**Locating a crystal of required maximum zone-centre phonon frequency without LO shift among crystals of four elements**

A crystal is sought among 10 crystals of four elements whose maximum zone-centre phonon frequency without LO shift lies within 5.00 cm⁻¹ of 368.71 cm⁻¹. The candidates are calculated in turn with PBEsol+D3(BJ), run in SIESTA.

Values of volume per atom, known from earlier calculations, are as follows for each candidate.

```
candidate,structure,volume per atom (Å³)
Zn3HgSe2S2,Pmm2,22.03
GaInSbAs,Pmm2,28.06
Cd2HgSeS2,Cm,25.01
CdHgSeS,P3m1,26.54
CdAu2SnS4,I-42m,23.13
MgHg3Se2S2,R3m,25.97
GaCuTeS,R3m,21.91
AlInSbP,Pmm2,26.46
ZnCdAsI,P3m1,27.73
GaBSbP,R3m,18.82
```

For crystals of four elements, earlier results suggest that a larger volume per atom usually comes with a lower maximum zone-centre phonon frequency without LO shift, so the choice follows that trend.

The calculation for ZnCdAsI, the first candidate, gives a maximum zone-centre phonon frequency without LO shift of 262.81 cm⁻¹. The result is below the target. The next candidate should have a smaller volume per atom, and Cd2HgSeS2 (volume per atom 25.01 Å³) gives 316.04 cm⁻¹. Joining the last two results by a straight line gives a volume per atom of about 22.32 Å³ for the target. Among those left, Zn3HgSe2S2 is closest, at 22.03 Å³, and it gives 322.55 cm⁻¹. This is too low, so a crystal with a smaller volume per atom is taken next: GaCuTeS, with 21.91 Å³. It gives 394.57 cm⁻¹. Taken together, the results so far and the rule that guided the search place the wanted crystal at a volume per atom between 21.91 Å³ and 22.03 Å³. None of the untried candidates falls in that range, so the search ends without a match. The closest result was that of GaCuTeS, at 394.57 cm⁻¹.